Target: an ionisation energy of 9.02 eV for GeO2 (rutile), within 0.01 eV. The setting varied is thickness of a film with (100) faces, and each run is carried out with r2SCAN in VASP. The permitted settings are fixed at 4.4, 6.6, 8.9 and 11.1 Å, and no other values can be requested.

At 6.6 Å, the initial run yields 8.89 eV. The value is below the target. With only one point, the direction is not yet known, so the next run is at 11.1 Å, giving 8.80 eV. The value has moved further from the target, so the search continues on the other side, at 4.4 Å. The result is 9.02 eV. This meets the target of 9.02 eV within the tolerance, which concludes the search.

All runs from this workflow are summarised in the following table, in order of execution.

| thickness (Å) | ionisation energy (eV) |
|---|---|
| 6.6 | 8.89 |
| 11.1 | 8.80 |
| 4.4 | 9.02 |